Finding the biaxial strain in the (001) plane that gives Sr2TiSnO6 (I4/m) a chosen minimum direct gap

For Sr2TiSnO6 (I4/m), what biaxial strain in the (001) plane gives a minimum direct gap of 2.53 eV within 0.02 eV? Calculations with optB88-vdW, done in SIESTA, will tell us. Runs were not possible at arbitrary settings. We could use -2.4, -1.2, 0, +1.2 and +2.4 % and no others.

A first run at 0 % returns 2.64 eV. This is too high, and a single run does not tell us which way to go. So we make a second run, at +1.2 %, which gives 2.54 eV. That is close enough to the target of 2.53 eV, and no further runs were needed. In total the search took two runs.